This section determines the biaxial strain in the (001) plane for which VGa (Cmcm) has a strain normal to the plane of 1.45 %, with a tolerance of 0.20 %. The calculations were done with GPAW 26.7.0 at the LDA level. Runs are limited to -1.5, -0.75, +0.75 and +1.5 %.

The search starts at +1.5 %, with a result of -1.61 %. So far the value is too low. It is known that a crystal that is stretched in a plane usually gets thinner across it. The next setting is therefore +0.75 %, which gives -0.77 %. A linear estimate from the last two points puts the target near -1.23 %. The run at -1.5 %, the closest available setting, gives 1.53 %. The deviation from the target is within the tolerance, which ends the search.